This search looks for the pressure that gives RbGeI3 (cubic perovskite) a band gap of 0.31 eV ± 0.02 eV. The runs are made with PBE in VASP. The available settings are limited to 0, 0.5, 1, 1.5 and 2 GPa.

At 0 GPa, the first calculation gives 0.59 eV. At the extreme setting of the first run, the value is too high. This leaves settings on one side only. The search moves to 1 GPa. It gives 0.41 eV. The linear estimate from the last two runs is about 1.56 GPa. The next run uses the nearest available setting, 1.5 GPa, and gives 0.32 eV. The result is close enough to the target. No further runs are needed.